Calculations with r2SCAN in the unnamed plane-wave code were run on one candidate at a time to find which of 14 crystals of space group Pmn2_1 had a maximum zone-centre phonon frequency without LO shift of 717.3 cm⁻¹, within 20.0 cm⁻¹.

Earlier calculations had already given bulk modulus for every candidate. These values are listed below.

| candidate | bulk modulus (GPa) |
|---|---|
| FePI | 87.67 |
| FeSbI | 70.62 |
| WMoC | 328.90 |
| HfTiN | 201.55 |
| LiAgCl2 | 26.25 |
| ZrTiN | 193.82 |
| FeTeS | 116.28 |
| TiWN | 285.69 |
| FeAsI | 81.84 |
| ZrTiSi2 | 150.73 |
| GaAlN2 | 204.25 |
| NbVO4 | 98.24 |
| HfTiNi2Sn2 | 137.06 |
| VWC | 302.61 |

Candidates were picked using a trend seen in earlier results for crystals of space group Pmn2_1, where those with a higher bulk modulus mostly showed a higher maximum zone-centre phonon frequency without LO shift.

For the first candidate, FeTeS, the calculated maximum zone-centre phonon frequency without LO shift was 350.3 cm⁻¹. The result was below the target, so the next candidate had a higher bulk modulus. This was VWC (302.61 GPa), which gave 721.8 cm⁻¹. The tolerance was met with this crystal, and the search ended.